**Biaxial strain in the (001) plane and the strain normal to the plane of ZrTi3O8 (P-4m2)**

Calculations with PBE in VASP 6.6.1 were used to find at which biaxial strain in the (001) plane the strain normal to the plane of ZrTi3O8 (P-4m2) came to -1.7 %, within 0.3 %. Only -2.4, -1.2, +1.2 and +2.4 % were available as settings for the runs.

The starting point was -2.4 %, where the value came out as 3.5 %.

At this point the result was too high. It is known that a crystal that is stretched in a plane usually gets thinner across it, so the search moved to +1.2 %. This gave -1.5 %.

That value was close enough to -1.7 %, and the search stopped there, having taken two runs.